# Search over pressure for a target density in Al3Ga3Bi2Sb3As (Cm)

This section follows a search for the pressure that brings the density of Al3Ga3Bi2Sb3As (Cm) to 5.79 g/cm³, with a tolerance of 0.03 g/cm³, based on PBE runs in GPAW. Runs are available at 0, 1.5, 3, 4.5 and 6 GPa and at no other settings, which means the setting in question can only be one of these.

The search begins at 0 GPa, where the result is 5.32 g/cm³. It is known that pressure raises the density. With the current value too low, this pointed the search toward 1.5 GPa, and the run there gave 5.50 g/cm³.

A straight line through the last two runs reaches the target at about 3.9 GPa, so the nearest available setting, 4.5 GPa, is taken next and gives 5.78 g/cm³. That is close enough to 5.79 g/cm³ to fall within the tolerance, and no further runs were needed.